We look for the share of Hf replaced by Zr that brings the Debye temperature of HfSi2 (Cmcm) to 461 K, with a tolerance of 6 K. The calculations use PBEsol as implemented in the unnamed code. The calculations are limited to a fixed set of settings, namely 0, 25, 50, 75 and 100 %.

Our first run is at 50 % and gives 513 K. Since the result is too high and the direction is not yet known, a second run at 75 % is needed. It yields 547 K. The last step went the wrong way, so the next run is at 25 %, on the other side. It gives 484 K. A linear estimate through the two most recent results points to about 7 %. At 0 %, the nearest setting available, we get 460 K. This is close enough to the target of 461 K, within the tolerance, and the search ends after four runs.